At which biaxial strain in the (0001) plane does the density of Hf2Ti3C5 (R-3m) reach 8.47 g/cm³, within 0.01 g/cm³? Calculations with PBE in VASP 6.6.1 answer this. Only -1, -0.5, 0, +0.5 and +1 % are possible as settings for the runs.

At 0 %, the first value is 8.34 g/cm³. So far the result is too low. It is known that stretching a crystal usually lowers its density. This points to -0.5 % as the next setting, which gives 8.40 g/cm³. A linear estimate from the last two runs points to about -1.08 %. The closest setting on offer is -1 %. It gives 8.47 g/cm³. That lies within the tolerance around the target of 8.47 g/cm³. The search stops here.